# Determination of the biaxial strain in the (001) plane that gives MnCrTe2 (Pnnm) a prescribed maximum atomic spin moment

The maximum atomic spin moment of MnCrTe2 (Pnnm) depends on the biaxial strain in the (001) plane. The setting at which it reaches 2.944 μB, within 0.010 μB, is located here by calculations with LDA in VASP 6.6.1. Calculations can be performed only at the following settings: -0.75, 0, +0.75 and +1.5 %.

A first calculation at 0 % yields 2.862 μB.

The value falls short of the target. One run alone does not indicate the direction of change, so a further run follows at +0.75 %, giving 2.921 μB.

The last step went in the right direction but not far enough. The next run, at +1.5 %, gives 2.978 μB.

For the neighbouring settings +0.75 % and +1.5 %, the results lie on either side of the target of 2.944 μB. Neither is close enough to it. A linear estimate puts the target at about +1.05 %, and the closest of the available settings is +0.75 %, which gives 2.921 μB.